I looked for a crystal among 13 single layers with an ionisation energy of 6.11 eV within 0.10 eV, calculating one candidate at a time with PBE in CP2K 2026.2. The band gap for each candidate, from earlier calculations:

| candidate | band gap (eV) |
|---|---|
| Hf2SnSe6 | 0.419 |
| ZrPtSe4 | 0.248 |
| BiSb3Te4S2 | 0.766 |
| AlPS4 | 2.045 |
| HfSe3 | 0.395 |
| YCl3 | 5.032 |
| PbF2 | 3.454 |
| CoPS4 | 0.792 |
| ZrHfSeS3 | 0.863 |
| P2Te2Se | 0.744 |
| In2ICl | 2.023 |
| GeSn2S6 | 1.242 |
| Ge4Te3Se | 0.903 |

Earlier results for single layers point to a rule that holds for most of them: a larger band gap goes with a higher ionisation energy. The candidates were picked on that basis.

For YCl3, the first candidate, the result is 8.47 eV. The value is too high, so a smaller band gap is needed. AlPS4, at 2.045 eV, gives 6.06 eV. This is the crystal in question. The search is finished after two runs.